We determine the biaxial strain in the (10-10) plane at which AlInO3 (R32) has a strain normal to the plane of -1.7 %. The tolerance is 0.2 %. Calculations use PBEsol as implemented in VASP. Calculations are available only at -2, -1, +1 and +2 %.

At +1 %, the first calculation yields -0.8 %.

The current result is too high. It is known that a crystal that is stretched in a plane usually gets thinner across it. This points to +2 %, which yields -1.6 %.

This agrees with the target within the tolerance, and the search ends.